We searched for the biaxial strain in the (0001) plane that brought the in-plane stress of MoN (P6_3/mmc) to 5.8 GPa, to within 1.0 GPa, using PET-OMAD-S calculations in UPET 0.3.1. Only a fixed set of settings was available for the simulations: -2, -1, +1 and +2 %.

At -1 %, the starting point, the result was -6.1 GPa.
The value so far was too low. Since more stretching needs more tensile stress, the next run used +2 %, which gave 11.0 GPa.
A straight line through the last two runs reached the target at about +1.1 %. The nearest available setting was +1 %, which gave 5.7 GPa.
With that, the target of 5.8 GPa was met, and the search stopped.

For reference, the runs appear below in the sequence in which they were performed.

```
strain (%)  in-plane stress (GPa)
-1                           -6.1
2                            11.0
1                             5.7
```